Target: a strain normal to the plane of −0.76 % for Hf2TiNbN4 (Pmmm), within 0.20 %. Setting: biaxial strain in the (100) plane. Method: PET-OMat-S in UPET. Calculations are available only at -2, -1, +1 and +2 %.

At +2 %, the result is −1.56 %. The current result is too low. It is known that a crystal that is stretched in a plane usually gets thinner across it. The search therefore moves to −1 %, which gives 0.87 %. Drawing a straight line through the last two results points to about +1.0 %. At the nearest setting, +1 %, the result is −0.84 %. This value is close enough to −0.76 %. The search is complete after three runs.

All runs described above are listed below in order.

| strain (%) | normal strain (%) |
|---|---|
| 2 | −1.56 |
| −1 | 0.87 |
| 1 | −0.84 |